The question here is which of 13 crystals of space group Cm has a minimum direct gap of 2.4 eV, to within 0.1 eV. I calculated the minimum direct gap of the candidates one after another with PBEsol, using VASP.

The volume per atom of every candidate is known from earlier calculations and is given in the following table.

| candidate | volume per atom (Å³) |
|---|---|
| Ga3AlN4 | 11.1 |
| Hf2SnPb3O9 | 14.0 |
| Cd4Te3Se | 32.7 |
| Ga6As5P | 22.2 |
| Zn2SO | 15.1 |
| MgAl4GeN6 | 10.9 |
| Si2GeSn3N8 | 11.0 |
| Al5In3Sb4As2P2 | 27.0 |
| ScAl2InN4 | 12.6 |
| Zn2CdTe2Se | 27.9 |
| Sc4AsN3 | 16.7 |
| Cd3TeSeS | 28.8 |
| Ga3In3Sb2P4 | 25.4 |

The choice of candidates was guided by earlier results for crystals of space group Cm, in which a larger volume per atom was mostly accompanied by a smaller minimum direct gap.

The search opened with Al5In3Sb4As2P2, which yielded 0.5 eV. The value falls short of the target. I therefore chose a candidate with a smaller volume per atom, namely ScAl2InN4 (12.6 Å³), and obtained 2.4 eV. This crystal is therefore the one I was looking for.